**Finding the strain along [001] under uniaxial stress that gives ZrHf3O8 (I-42m) a chosen volume per atom**

Using PBEsol in VASP, we look for the strain along [001] under uniaxial stress that brings the volume per atom of ZrHf3O8 (I-42m) to 10.79 Å³, within 0.02 Å³. Any answer must be taken from the settings that can actually be run, which are -2, -1, 0, +1 and +2 %.

The first run, at 0 %, gives 10.87 Å³.

The value so far is too high. Since stretching a crystal usually gives it more volume, the next run moves to −1 %, which gives 10.78 Å³.

This is within tolerance. The answer is −1 %, where the value is 10.78 Å³, found after two runs.